**Determining the strain along [001] under uniaxial stress needed for a given maximum zone-centre phonon frequency without LO shift of WN2 (Fd-3m)**

This section shows how the strain along [001] under uniaxial stress needed for a maximum zone-centre phonon frequency without LO shift of 1206.1 cm⁻¹ in WN2 (Fd-3m) can be found by calculation. We accept a deviation of 0.7 cm⁻¹ and use PBE in VASP 6.6.1. The available settings are limited to 0, +1.5, +3 and +4.5 %, and the answer must be sought among these.

The first run, at 0 %, gives 1210.5 cm⁻¹. Since the first run sat at the edge of the available settings and its value was too high, the remaining settings all lie on one side. Of these, +1.5 % is tried next and gives 1206.1 cm⁻¹. With this result the target is met within the tolerance. In total the search required two runs.